Target: lattice parameter a of In3Au2Pd (R3m) equal to 4.51 Å, within 0.01 Å. The pressure needed is found from r2SCAN calculations in the unnamed code. The available settings are limited to 0, 2, 4 and 8 GPa.

Starting at 0 GPa, a value of 4.54 Å is found. Because pressure usually shortens the lattice parameters, and the value obtained so far is too high, the search was moved to 4 GPa. This run gave 4.48 Å. The last two runs, joined by a straight line, put the target near 2.0 GPa. At 2 GPa, the nearest available setting, 4.51 Å is obtained. The result lies within the tolerance of the target, so the search was ended after three runs.